The aim was to find the strain along [110] under uniaxial stress at which Ge3Sn (P-4m2) attained a volume per atom of 25.83 Å³ within 0.02 Å³. Calculations were performed with PBEsol in Quantum ESPRESSO 7.5. Only the settings -1, 0, +1 and +2 % were available for the calculations.

At 0 %, the initial run resulted in 25.62 Å³. Because stretching a crystal usually gives it more volume and the last result was too low, the search proceeded to +1 %. This run gave 25.72 Å³. Drawing a straight line through the last two points gave an estimate of about +2.1 %. The nearest available setting was +2 %, which gave 25.83 Å³. This met the target of 25.83 Å³ within the tolerance, completing the search after three runs.